Searching crystals that contain bromine for a chosen mean nearest-neighbour distance

To find a crystal with a mean nearest-neighbour distance of 2.4875 Å, within 0.0200 Å, among 9 crystals that contain bromine, we calculate the mean nearest-neighbour distance of the candidates one by one, with r2SCAN+rVV10 in VASP.

For every candidate we already have the mean atomic mass, and the table gives it.

```json
[
  {"candidate": "SrSnBr4", "structure": "P4/nmm", "mean atomic mass (u)": 88},
  {"candidate": "CrCoS2Br2", "structure": "P2_1/m", "mean atomic mass (u)": 56},
  {"candidate": "TiBrN", "structure": "Pmmn", "mean atomic mass (u)": 47},
  {"candidate": "MoBr3", "structure": "P6_3/mcm", "mean atomic mass (u)": 84},
  {"candidate": "Bi2BrClO2", "structure": "P4mm", "mean atomic mass (u)": 94},
  {"candidate": "Mg2PBr", "structure": "R3m", "mean atomic mass (u)": 40},
  {"candidate": "Bi4AsTe2Se2Br", "structure": "Cm", "mean atomic mass (u)": 140},
  {"candidate": "KBr", "structure": "rock salt", "mean atomic mass (u)": 60},
  {"candidate": "FeBr2", "structure": "CdI2 type", "mean atomic mass (u)": 72}
]
```

We are guided by earlier results for crystals that contain bromine, in which those with a higher mean atomic mass mostly show a larger mean nearest-neighbour distance.

1. First we calculate FeBr2 and obtain 2.6039 Å.
2. That is too high, so we turn to a crystal with a lower mean atomic mass: KBr, whose mean atomic mass is 60 u. It gives 3.2723 Å.
3. KBr did not behave as the rule of thumb predicts, since its result moved away from the target. So the mean atomic mass is not everything, and we continue. Since the value is too high, we pick a candidate with a lower mean atomic mass. That is Mg2PBr, at 40 u, which yields 2.4821 Å.

Mg2PBr meets the target with 2.4821 Å, after three runs.